**Which strain along [0001] under uniaxial stress brings HfTi3N4 (R-3m) to the target density?**

At which strain along [0001] under uniaxial stress does the density of HfTi3N4 (R-3m) come to 8.010 g/cm³, within 0.005 g/cm³? We answer this with PBEsol calculations in Quantum ESPRESSO. The workflow supports runs at -1, 0, +1 and +2 % and at no other settings.

To begin with, we calculate at +1 % and get 7.940 g/cm³. So far the result is too low. We know that stretching a crystal usually lowers its density, and that points the search toward 0 %. The run with 0 % gave 7.974 g/cm³. Drawing a straight line through the last two results puts the target at about -1.1 %. We run at -1 %, the closest setting available, and get 8.009 g/cm³. That is inside the tolerance for a target of 8.010 g/cm³, so we stop after three runs.